## Identifying a crystal with a prescribed maximum zone-centre phonon frequency without LO shift among crystals that contain scandium

We searched among 14 crystals that contain scandium for one with a maximum zone-centre phonon frequency without LO shift of 219.9 cm⁻¹, within 20.0 cm⁻¹, calculating the maximum zone-centre phonon frequency without LO shift with PET-OMat-S in UPET for one candidate at a time.

Earlier calculations provide the volume per atom for each candidate, and these values are collected in the following table.

```json
[
  {"candidate": "YScAl2N4 (P4mm)", "volume per atom (Å³)": 11.2},
  {"candidate": "KScTaBiO6 (P4mm)", "volume per atom (Å³)": 16.1},
  {"candidate": "Sc5VN6 (P-3m1)", "volume per atom (Å³)": 11.0},
  {"candidate": "Sc2CuSiN4 (P-6m2)", "volume per atom (Å³)": 11.8},
  {"candidate": "YSc8Ga2BiN12 (C2/m)", "volume per atom (Å³)": 12.1},
  {"candidate": "ScVB2 (P2_1/m)", "volume per atom (Å³)": 11.0},
  {"candidate": "YSc2InN4 (P2/m)", "volume per atom (Å³)": 12.7},
  {"candidate": "ScInPt2 (Heusler)", "volume per atom (Å³)": 18.0},
  {"candidate": "YSc2Ga3N6 (Cm)", "volume per atom (Å³)": 11.6},
  {"candidate": "ScNbPb4 (I422)", "volume per atom (Å³)": 26.1},
  {"candidate": "Y2Sc2InN5 (R3m)", "volume per atom (Å³)": 13.1},
  {"candidate": "MgSc4CdSe8 (F-43m)", "volume per atom (Å³)": 25.8},
  {"candidate": "ScGaIn2O6 (P-6m2)", "volume per atom (Å³)": 12.6},
  {"candidate": "YSc6GaN8 (C2/m)", "volume per atom (Å³)": 11.8}
]
```

Since earlier results for crystals that contain scandium show that a lower maximum zone-centre phonon frequency without LO shift is mostly found where the volume per atom is larger, the search was directed accordingly.

For the first candidate, Y2Sc2InN5, we obtain a maximum zone-centre phonon frequency without LO shift of 586.2 cm⁻¹. The value exceeds the target, and we therefore selected MgSc4CdSe8, whose volume per atom of 25.8 Å³ is larger. Its calculation gives 284.2 cm⁻¹. This is above the target, so we turned to a crystal with a larger volume per atom, namely ScNbPb4 (26.1 Å³), which gives 226.4 cm⁻¹. Its value matches the target of 219.9 cm⁻¹ within the tolerance, so this is the crystal that was sought.